# Solution: tuning the volume per atom of Al4InN5 (R-3m) through the biaxial strain in the (0001) plane

Question: for which biaxial strain in the (0001) plane is the volume per atom of Al4InN5 (R-3m) equal to 9.28 Å³, within 0.02 Å³? I settle it with calculations at the SevenNet-l3i5 level in SevenNet 0.13.0. I can only carry out calculations at -2.25, -1.5, -0.75 and 0 % and at no other setting.

Starting at -1.5 %, I get 9.10 Å³. -0.75 % is the next setting I try, because the value is too low and stretching a crystal usually gives it more volume. It yields 9.21 Å³. A straight line through the last two runs reaches the target at about -0.27 %. The nearest available setting is 0 %, which gives 9.32 Å³. The results for -0.75 % and 0 % lie on either side of the target of 9.28 Å³, and there is no setting between them. Neither is within the tolerance. The closer one is 0 %, with 9.32 Å³. By linear interpolation the target corresponds to about -0.27 %.